One of 13 crystals of 5 elements is wanted with an effective electron mass of 0.795 mₑ, within 0.020 mₑ. Candidates are calculated one at a time with r2SCAN, using VASP 6.6.1.

Each candidate's minimum direct gap has been calculated before, and those values are collected below.

```
candidate            minimum direct gap (eV)
Mg3CdSi2Ge2N8 (P1)                      3.30
Sr3ZrHfTiO9 (Amm2)                      3.35
AlGaIn3As3P2 (Cm)                       0.89
SrCaGaSbO6 (I-4)                        2.56
Na2H3CO4F (P2_1/m)                      5.98
Ba2Ca2BiAsS (I4mm)                      0.80
Cs2K3CuTeO2 (P-4m2)                     1.13
Al8Ga2Sb5AsP4 (C2)                      1.09
BaSrHfSnO6 (Pmmm)                       4.33
AlGaCu2Se2S2 (C2)                       1.35
ZrGeSn2Se4S4 (C2)                       1.72
BaNaTiNbO6 (F-43m)                      2.08
LiLaHfTiO6 (F-43m)                      2.92
```

In earlier calculations on crystals of 5 elements, a larger minimum direct gap has mostly been accompanied by a larger effective electron mass, which gives the search a sensible direction. The search starts with LiLaHfTiO6, which gives 0.669 mₑ. Since the value is below the target, the search moves to a crystal with a larger minimum direct gap, namely Sr3ZrHfTiO9 (3.35 eV), which gives 0.797 mₑ. This result is close enough to the target of 0.795 mₑ, which makes this crystal the one sought.